For Sc5Al3N8 (R-3m), the question is which strain along [1-100] under uniaxial stress brings the density to 4.339 g/cm³, within 0.006 g/cm³. This is answered by calculations with PBEsol in Quantum ESPRESSO. Runs are limited to -4.5, -3, -1.5 and 0 %, and no intermediate settings are available.

We begin at 0 %, which gives 4.298 g/cm³. Physically, stretching a crystal usually lowers its density. As the value so far is too low, the next run was made with -3 %, which yields 4.372 g/cm³. A linear estimate from the last two results places the target near -1.7 %. We therefore run at -1.5 %, the closest available setting, and obtain 4.335 g/cm³. This lies within the tolerance, and the search is complete after three runs in total.